### The band gap across crystals that contain indium: a search for a set value

Which of 8 crystals that contain indium has a band gap of 0.634 eV, within 0.030 eV, is determined by calculating the band gap of one candidate at a time with LDA in FLEUR. Before these calculations, all structures were relaxed with PBEsol.

The table below gives the known mean atomic mass of every candidate.

```
candidate    structure  mean atomic mass (u)
AlIn2As2P        I-4m2                  72.9
AlInB2Sb4           Cm                  81.3
Sc4InN5           C2/m                  36.5
Y2Al4GaInN8       C2/m                  36.4
InBPN             P3m1                  42.7
In2O3            P-3m1                  55.5
Sc3AlInN5         P2/m                  34.7
InNi3N           Pm-3m                  61.0
```

Within crystals that contain indium, earlier results associate a higher mean atomic mass mostly with a smaller band gap, which guides the choice. Starting with InNi3N, the calculated band gap is 0.000 eV. The result is too low. The next candidate therefore has a lower mean atomic mass: Sc3AlInN5, at 34.7 u, which gives 0.876 eV. From the last two results, a linear estimate locates the target at a mean atomic mass of about 42.0 u. InBPN, at 42.7 u, is the closest candidate left and gives 0.000 eV. The last two results, taken on a straight line, reach the target at a mean atomic mass of approximately 36.9 u. The candidate closest to this value is Sc4InN5 (36.5 u), for which the result is 0.648 eV. The result agrees with the target of 0.634 eV within the tolerance, and this crystal is therefore the one that was sought.